This entry tracks the search for the biaxial strain in the (11-20) plane that brings the volume per atom of ZnSnO3 (R3c) to 11.23 Å³, within 0.02 Å³, using rigid-ion Morse calculations in LAMMPS 22 Jul 2025. The available runs cover -0.75, 0, +0.75 and +1.5 %, and nothing in between or beyond.

The first run, at 0 %, gives 11.03 Å³. So far the result is too low. We know that stretching a crystal usually gives it more volume, so the search moves to +1.5 %. That run gives 11.24 Å³. That is within the tolerance, so the search stops here.